I searched 8 crystals of space group P4/mmm that contain platinum for a shear modulus of 58.5 GPa, allowing 1.0 GPa. The calculations were made with SevenNet-l3i5 in SevenNet, one candidate after another.

For each candidate, the formation energy has been calculated previously and is given in the following table.

```
candidate	formation energy (eV/atom)
Zr2CuPt	-0.5432
Fe6CoPt	-0.1680
Y2ZnPt	-0.8308
Mn2ZnPt	-0.2233
Fe2CoPt	-0.1931
Fe3Pt2	-0.2247
Hf2CuPt	-0.5937
Ti2CuPt	-0.5025
```

To choose the next candidate, I relied on earlier results for crystals of space group P4/mmm that contain platinum: those with a higher formation energy mostly show a higher shear modulus.

The first candidate was Zr2CuPt, for which the shear modulus came out as 27.1 GPa.

The result being too low, the next candidate was Fe6CoPt, which has a higher formation energy (-0.1680 eV/atom). It gave 57.8 GPa.

This result, 57.8 GPa for Fe6CoPt, is within the tolerance, so the search ended after two runs.